## Picking out a crystal of wanted Young's modulus from crystals of two elements

The goal is a Young's modulus of 56.2 GPa, within 4.0 GPa, among 10 crystals of two elements. Each candidate is calculated in turn, using SevenNet-0 in SevenNet 0.13.0.

The table below lists the volume per atom for each candidate, as known from earlier calculations.

```json
[
  {"candidate": "MgO (zinc blende)", "volume per atom (Å³)": 12.316},
  {"candidate": "GaP (zinc blende)", "volume per atom (Å³)": 20.882},
  {"candidate": "Pd3Sb4 (C2/m)", "volume per atom (Å³)": 22.036},
  {"candidate": "CrNi4 (I4/m)", "volume per atom (Å³)": 10.871},
  {"candidate": "Ni2Ru3 (P4/mmm)", "volume per atom (Å³)": 12.773},
  {"candidate": "Si3Sb4 (P6_3)", "volume per atom (Å³)": 32.646},
  {"candidate": "LiBi (P4/mmm)", "volume per atom (Å³)": 23.909},
  {"candidate": "CdF2 (fluorite)", "volume per atom (Å³)": 13.738},
  {"candidate": "Mg3As2 (P-3m1)", "volume per atom (Å³)": 21.742},
  {"candidate": "GaAs (NiAs type)", "volume per atom (Å³)": 19.792}
]
```

Among crystals of two elements, a larger volume per atom has mostly gone with a lower Young's modulus in earlier results, and the search uses this as a guide. First up is GaAs: 15.7 GPa. Since the result falls short, the next pick has a smaller volume per atom: CdF2 at 13.738 Å³, yielding 54.4 GPa. The search is therefore over: this crystal meets 56.2 GPa.